We searched 9 crystals of space group Pmm2 that contain sulfur for a crystal whose band gap equals 1.64 eV to within 0.10 eV, calculating one candidate at a time with mBJ in VASP. Before the properties were calculated, each structure had been relaxed at the r2SCAN level.

The search was guided by the known mean atomic mass of each candidate, given in the table below.

| candidate | mean atomic mass (u) |
|---|---|
| Cd8Te6SeS | 110.99 |
| Zn4Te2SeS | 78.47 |
| Hg8Te6SeS | 155.08 |
| Cd4Hg4Te6SeS | 133.04 |
| Cd4Te2SeS | 101.98 |
| MgCdSeS | 61.94 |
| Hg4Te2SeS | 146.07 |
| SnPb3S4 | 108.57 |
| BeCdSeS | 58.11 |

Among crystals of space group Pmm2 that contain sulfur, earlier results showed that the band gap was mostly smaller where the mean atomic mass was higher, and candidates were chosen accordingly. For Zn4Te2SeS, the first crystal calculated, the result was 2.17 eV. The value was above the target. A crystal with a higher mean atomic mass, Cd4Te2SeS at 101.98 u, was calculated next and yielded 1.63 eV. With this result, the crystal that was looked for had been found.